## Matching a target transverse speed of sound within a set of crystals that contain lead

Using UPET with PET-OMAD-S, we go through 9 crystals that contain lead, one at a time, to find a transverse speed of sound of 2.9 km/s within 0.1 km/s.

For every candidate, the mean atomic mass is already known and listed here.

```
candidate                  mean atomic mass (u)
BaSrPb6 (Fm-3m)                          183.52
Na8Mg3InPb4 (P-6m2)                       75.03
ZnPb2Te3 (P-3m1)                         143.76
Pb4SeS3 (Pm-3m)                          125.49
SnPbO3 (cubic perovskite)                 74.78
Si3Ge2PbC2 (Cmm2)                         57.59
Sc3PbB (Pm-3m)                            70.58
LaAgPb2 (P4/nmm)                         165.29
ZnPbAsP (I2_12_12_1)                      94.62
```

Earlier results for crystals that contain lead show that those with a higher mean atomic mass mostly have a lower transverse speed of sound. We use this to guide the choice.

For LaAgPb2, the first candidate, we obtain 1.4 km/s. Too low. We move to Na8Mg3InPb4, whose mean atomic mass is lower at 75.03 u, and get 1.7 km/s. Since the result is below the target, we pick a crystal with a lower mean atomic mass, namely Si3Ge2PbC2 (57.59 u). It gives 2.9 km/s. This crystal is the one we were looking for, and the search stops here.